# Density of states at the Fermi level across crystals of space group P4/nmm: a search for a target value

We search among 8 crystals of space group P4/nmm for one with a density of states at the Fermi level of 0.589 states/eV per atom within 0.030 states/eV per atom, computing one candidate at a time with PBEsol in GPAW 26.7.0. Earlier calculations give the volume per atom for every candidate, as the following table shows.

```
candidate  volume per atom (Å³)
TiGe                      15.92
ZrPbS                     21.29
PtSi                      14.40
TiNi                      13.15
TiCo                      13.04
NiCu                      10.88
TiAg                      16.60
TiCu                      13.87
```

Among crystals of space group P4/nmm, a larger volume per atom has mostly gone together with a lower density of states at the Fermi level in earlier results, and the search makes use of this.

We begin with TiNi and find 1.152 states/eV per atom. The result lies above the target. We move to a larger volume per atom and choose TiAg (16.60 Å³), which yields 0.586 states/eV per atom. This crystal matches the target of 0.589 states/eV per atom, and the search stops after two runs.